The aim here is to find the pressure at which Li5Cl2F3 (R-3m) has a mean nearest-neighbour distance of 2.20 Å, within 0.01 Å. The mean nearest-neighbour distance was calculated with PBEsol in VASP. The setting can take only the values 0, 1.5, 3 and 6 GPa, and no other values were available for the calculations.

The search begins at 6 GPa, with a result of 2.13 Å. Our value is too low. We know that pressure usually brings the atoms closer together, so the next setting to try is 3 GPa, and it yields 2.16 Å. A straight line through the last two runs reaches the target at about -1.0 GPa. The nearest available setting is 0 GPa, which gives 2.20 Å. This is within the tolerance of the target, and the search ends here.